We looked for the strain along [0001] under uniaxial stress that brings the volume per atom of Ga2TeSe (P-3m1) to 27.4 Å³, with a tolerance of 0.1 Å³, using r2SCAN+D4 in VASP. Our choice was restricted to the settings we could actually run, which were -3.6, -2.4, -1.2 and 0 %.

The first run, at 0 %, gives 27.7 Å³. Since stretching a crystal usually gives it more volume and our value was too high, it made sense to try -1.2 % next. That run gave 27.4 Å³. This is close enough to 27.4 Å³, and we are done after two runs.